To find the biaxial strain in the (001) plane that brings the minimum direct gap of Ge2PNO (Cc) to 2.06 eV (within 0.01 eV), I ran a series of PBE calculations with Quantum ESPRESSO 7.5. Before these calculations, the structures had been relaxed with a different method, PBEsol. For this one, runs can be done at 0, +1.2, +2.4 and +3.6 % and nowhere in between.

The first run, at 0 %, gives 2.31 eV. Too high on the first try, and that try was already at one end of the range. So the remaining candidates all lie on one side, and the next run uses +1.2 %, giving 2.24 eV. A linear estimate from the last two runs says about +4.3 %. So the next run is at +3.6 %, the nearest available, giving 2.06 eV. That is within the tolerance, so the search stops here.

To keep things easy to follow, all runs are collected below in the order they were done.

<table>
<tr><th>strain (%)</th><th>minimum direct gap (eV)</th></tr>
<tr><td>0</td><td>2.31</td></tr>
<tr><td>1.2</td><td>2.24</td></tr>
<tr><td>3.6</td><td>2.06</td></tr>
</table>